Finding the share of Zr replaced by V at which ZrC (rock salt) reaches a target Drude plasma energy

At which share of Zr replaced by V does the Drude plasma energy of ZrC (rock salt) reach 4.49 eV, within 0.07 eV? Calculations with PBEsol in VASP should answer this. Only a fixed set of settings can be run here: 0, 33.3, 66.7 and 100 %.

We start at 0 % and get 3.17 eV. Too low on the first run, at the edge of the range. Only one direction is left to search. With 66.7 %, the result is 4.63 eV. With 0 % and 66.7 % on opposite sides of the target, the next run is at 33.3 %, which gives 4.28 eV. No available setting hits 4.49 eV. It lies between the results of the neighbouring settings 33.3 % and 66.7 %, and both miss the tolerance. Closest is 66.7 % at 4.63 eV. By linear interpolation, the target would be reached at about 53 %.